Which of 9 crystals that contain sodium had a mean nearest-neighbour distance of 2.85 Å, within 0.03 Å? The mean nearest-neighbour distance was calculated for one candidate at a time with PET-MAD-S 1.6 in UPET. For each candidate, the mean atomic mass was known beforehand:

```
candidate           mean atomic mass (u)
NaTaO3 (R3c)                       50.39
NaLaZn2Cd2P4 (Pm)                  64.14
NaAlGa (P4/nmm)                    39.90
Na2AgSn (P6_3/mmc)                 68.14
Na2NbNO6 (R32)                     24.89
Na2HgSiTeSe3 (Cm)                  79.90
Cs2NaScCl6 (Fm-3m)                 54.65
Na2PtSi2 (P-3m1)                   59.45
Rb2NaBiF6 (P4/mmm)                 51.69
```

For crystals that contain sodium, earlier results suggested that a higher mean atomic mass usually meant a larger mean nearest-neighbour distance, so the search followed that lead.

The first candidate was Na2NbNO6, with a mean nearest-neighbour distance of 1.67 Å.

The result fell short, so a crystal with a higher mean atomic mass came next. Na2AgSn, at 68.14 u, gave 3.03 Å.

Joining the last two results with a straight line suggested a mean atomic mass near 62.42 u. NaLaZn2Cd2P4, at 64.14 u, was the nearest remaining choice and gave 2.60 Å.

The search ended without a match. Judging by the results so far and the rule that had guided the search, the crystal we wanted should have had a mean atomic mass between 64.14 u and 68.14 u, yet none of the untried candidates fell in that range. The closest result, after three runs, was that of Na2AgSn, at 3.03 Å.